Calculations with PET-OMat-S in UPET are used to find a suitable pressure for B2AsN (P-4m2). The target is a lattice parameter a of 3.0011 Å. The tolerance is 0.0020 Å. The available settings are limited to 0, 2, 4 and 8 GPa.

The first run is at 0 GPa. It gives 3.0227 Å.

The value so far is too high. Since pressure usually shortens the lattice parameters, the next setting is taken from the side this points to. That setting is 2 GPa. It gives 3.0117 Å.

A linear estimate from the last two runs puts the target near 3.9 GPa. The closest setting that can be used is 4 GPa. It gives 3.0010 Å.

The result 3.0010 Å at 4 GPa meets the target. In total, three runs were made.